## Adjusting pressure to obtain a given volume per atom for Na8Ti3SnO12 (C2)

Using UPET 0.3.1 with PET-MAD-S 1.6+D3(BJ), I determine at which pressure the volume per atom of Na8Ti3SnO12 (C2) is 10.739 Å³, to within 0.030 Å³. The set of settings I can compute is fixed to 0, 2, 4 and 8 GPa, and no other setting can be checked.

Run 1 is at 0 GPa. It gives 10.942 Å³. The result so far is too high. Since pressure lowers the volume per atom, I move to 4 GPa, which gives 10.559 Å³. A straight line through the last two runs reaches the target at about 2.1 GPa. The nearest available setting is 2 GPa, which gives 10.741 Å³. That meets the target of 10.739 Å³ within the tolerance, and the search ends after three runs.